The task is to find the biaxial strain in the (0001) plane at which WMoN2 (P3m1) has a mean nearest-neighbour distance of 2.1550 Å, to within 0.0010 Å. Calculations with PET-OMat-S, performed in UPET, provide the answer. Each run must use one of the following settings: -4.5, -3, -1.5 and 0 %.

The first run, at 0 %, gives 2.1635 Å.

It is known that stretching a crystal usually moves its atoms apart. With the present value too high, the search therefore continues with -1.5 %, and the result is 2.1549 Å.

This agrees with the target of 2.1550 Å within the tolerance, which concludes the search after two runs.

Exactly 2.1550 Å would be expected at about -1.48 %, by interpolation between the runs.